This entry records the search for the biaxial strain in the (001) plane at which the in-plane stress of NiPdPt2Si4 (Pm) reaches 4.0 GPa, within 0.4 GPa. Each run is a PBEsol calculation performed in SIESTA 5.4.2. Calculations are available only at the following settings: -1.5, -0.75, +0.75 and +1.5 %.

At -0.75 %, the initial calculation yields -2.1 GPa. So far the result is too low. It is known that more stretching needs more tensile stress. The search therefore moves to +0.75 %, which yields 2.0 GPa. Linear estimation from the two latest results suggests a setting of about +1.48 %. The nearest one available, +1.5 %, returns 3.8 GPa. The result is within the tolerance, so no further run is needed. In total, three runs were made.

The runs described above are listed below in the order in which they were carried out.

```
strain (%)	in-plane stress (GPa)
-0.75	-2.1
0.75	2.0
1.5	3.8
```